### Crystals that contain carbon screened for a given formation energy

A formation energy of -0.849 eV/atom, within 0.040 eV/atom, is looked for among 11 crystals that contain carbon. Candidates are calculated singly with PET-OMat-S in UPET.

The mean nearest-neighbour distance of each candidate, known from earlier calculations, is listed in the table below.

```
candidate	structure	mean nearest-neighbour distance (Å)
Si11C	Cm	2.21
Hf8Al4CN3	P-3m1	2.43
Zr2TiC3	Immm	2.27
Hf6C5N	C2/m	2.31
TaNbC2	P4/mmm	2.25
Si9C	I-4	2.14
Hf2Nb2PC2N	I4/mmm	2.27
Zr2TaC	P6_3/mmc	2.50
TiNb3C2	Cm	2.17
Si3Ge3SnC	Amm2	2.24
Nb6C5	C2/m	2.15
```

Among crystals that contain carbon, a larger mean nearest-neighbour distance has mostly been found together with a lower formation energy in earlier results. The choice of the next candidate was guided by this. The search is started with TaNbC2. Its formation energy is found to be -0.583 eV/atom. The value lies above the target, and a candidate with a larger mean nearest-neighbour distance is taken: Hf6C5N (2.31 Å), which gives -1.190 eV/atom. The value lies below the target, and a candidate with a smaller mean nearest-neighbour distance is taken: Zr2TiC3 (2.27 Å), which gives -0.840 eV/atom. This crystal is therefore the one that was sought, and the search ends after three runs.